**Share of Mo replaced by Cr as a means of setting the density of states near the Fermi level of FeCoMo4B4 (P4/m)**

The aim is to determine the share of Mo replaced by Cr for which FeCoMo4B4 (P4/m) attains a density of states near the Fermi level of 0.86 states/eV per atom, within a tolerance of 0.01 states/eV per atom. The calculations are carried out in VASP with PBEsol. Relaxation of the crystal structures had been carried out beforehand with PBE. Calculations are available only at the following settings: 0, 25, 50, 75 and 100 %.

At 25 %, the initial calculation yields 0.74 states/eV per atom. This is below the target. Since a single run does not show which direction to take, a second run is made at 0 %. It gives 0.65 states/eV per atom.

The straight line defined by the last two runs meets the target at approximately 58 %. The next run is therefore made at 50 %, the nearest available setting, giving 0.81 states/eV per atom. From the last two runs, a linear estimate puts the target at about 66 %. Of the settings available, 75 % lies closest, and there the result is 0.86 states/eV per atom. With this result inside the tolerance, the search is complete after four runs.

The following table records every run discussed here, in the sequence of execution.

| share replaced (%) | DOS within 0.4 eV of the Fermi level (states/eV per atom) |
|---|---|
| 25 | 0.74 |
| 0 | 0.65 |
| 50 | 0.81 |
| 75 | 0.86 |